Here we search for the pressure that gives Si9Ge (Cm) a lattice parameter b of 3.850 Å, with a tolerance of 0.004 Å, by running PBEsol calculations in GPAW 26.7.0. Runs are available at 0, 1.5, 3 and 6 GPa and at no other settings.

We start at 0 GPa and get 3.868 Å. The result is too high, and pressure usually shortens the lattice parameters. Following that, we choose 3 GPa for the next run and obtain 3.829 Å.

A linear estimate from the last two runs points to about 1.4 GPa. The nearest setting available is 1.5 GPa, and there the result is 3.848 Å. We are now close enough to the target of 3.850 Å, and the search is complete after three runs.